Search over share of N replaced by C for a target gap between filled and empty levels of Ta3NbN4O4 (Cm)

For Ta3NbN4O4 (Cm), the share of N replaced by C was sought at which the gap between filled and empty levels equalled 0.0 eV to within 0.1 eV. The gap between filled and empty levels was calculated with r2SCAN using the unnamed plane-wave code. No settings other than 0, 8.33, 12.5 and 25 % could be used for the runs.

The first run, at 8.33 %, gave 0.6 eV.

Being too high, the result called for a second run, since one run alone did not indicate the direction. At 0 %, the value was 2.4 eV.

Drawing a straight line through the two most recent results gave an estimate of about 11.1 %. At 12.5 %, the nearest setting available, the value was 0.5 eV.

The direction of the last step was correct, but the target had not yet been reached. A run at 25 % gave 0.1 eV.

As this was within the tolerance, the search stopped at that point.